The task is to find, among 12 crystals of space group C2, one with a density of 3.9 g/cm³, give or take 0.1 g/cm³. Each candidate is calculated in turn with optB88-vdW in SIESTA 5.4.2. The following table lists the known mean atomic mass of each candidate:

```
candidate    mean atomic mass (u)
NaLiTaNbO6                   40.0
MgZnFe2F10                   28.0
Si2CO6                       18.2
SnCO4                        32.5
Mg3HgGe2Se8                  75.0
Ge2SnO6                      40.0
LiTaNbAgO6                   48.5
KLiTaNbO6                    41.6
MgHg3Ge2Se8                 100.2
Li2TaNbO6                    38.4
Si5Ge7                       54.1
MgZnCo2F10                   28.4
```

For crystals of space group C2, the mean atomic mass and the density tend to rise together. Earlier results show that a higher mean atomic mass mostly means a higher density. The search follows that hint.

The first calculation is for Si2CO6. It yields 3.0 g/cm³. This is below the target. A candidate with a higher mean atomic mass should help, and Ge2SnO6 has one, at 40.0 u. Its result is 4.6 g/cm³. Drawing a straight line through the last two results suggests a mean atomic mass of about 30.5 u. Next is SnCO4, which comes nearest with 32.5 u. It returns 4.9 g/cm³. Against expectation, the result for SnCO4 drifts away from the target. So the mean atomic mass is only part of the picture. The search carries on. Since the value is too high, a candidate with a lower mean atomic mass is chosen. MgZnFe2F10 (28.0 u) gives 3.7 g/cm³. The result is too low. The next pick is MgZnCo2F10, with a higher mean atomic mass of 28.4 u. It returns 3.8 g/cm³. The result for MgZnCo2F10 is 3.8 g/cm³, which meets the target of 3.9 g/cm³. The search needed five runs.